Problem: find the biaxial strain in the (001) plane for which the mean nearest-neighbour distance of Sc2InN3 (C2/m) equals 2.221 Å within a tolerance of 0.001 Å. Calculations use PET-OMAD-S in UPET 0.3.1. Consider only -0.8, 0, +0.8 and +1.6 %, since runs at any other setting are not possible here.

We begin at 0 % and obtain 2.218 Å. The value so far is too low. Since stretching a crystal usually moves its atoms apart, the next setting is +1.6 %. It gives 2.224 Å. The line through the two most recent results meets the target at roughly +0.80 %. Rounded to an available setting, this is +0.8 %, giving 2.223 Å. The target 2.221 Å is bracketed by the adjacent settings 0 % and +0.8 %, but no setting gives a result within the tolerance. Of the two, +0.8 % is closer, at 2.223 Å. A linear estimate places the target at about +0.48 %.